### Going through films with (100) faces to match an ionisation energy

Here we have 11 films with (100) faces, and we want the one whose ionisation energy is 7.6 eV, give or take 0.1 eV. The ionisation energy of each candidate gets calculated with PBEsol in Quantum ESPRESSO 7.5, one after the other.

From earlier calculations we already know the band gap of each candidate:

| candidate | crystal structure | film | band gap (eV) |
|---|---|---|---|
| HfO2(100) | rutile | 7.2 Å | 3.9 |
| CsRbSe(100) | P4/nmm | 11.5 Å | 1.6 |
| HgCdTe2(100) | Pmn2_1 | 4.6 Å | 1.9 |
| AlGa2N3(100) | Cmc2_1 | 4.7 Å | 1.6 |
| TaNbO5(100) | Pmn2_1 | 5.8 Å | 2.3 |
| Al5As4P(100) | I-4 | 4.5 Å | 0.7 |
| CO2(100) | P4_12_12 | 8.1 Å | 4.8 |
| Al2O3(100) | C2/m | 22.9 Å | 4.3 |
| Ga3As2P(100) | Imm2 | 7.9 Å | 1.0 |
| CdHg4Te5(100) | I-4m2 | 9.2 Å | 0.7 |
| In2BAs3(100) | Imm2 | 9.8 Å | 0.7 |

Going by earlier results for films with (100) faces, those whose band gap is larger mostly have an ionisation energy that is higher. That steers the next pick.

1. Our first calculation is for TaNbO5(100), which comes to 6.2 eV.
2. This undershoots. The search turns to HfO2(100), whose band gap is larger at 3.9 eV. The result is 7.6 eV.

So this is the crystal we were looking for.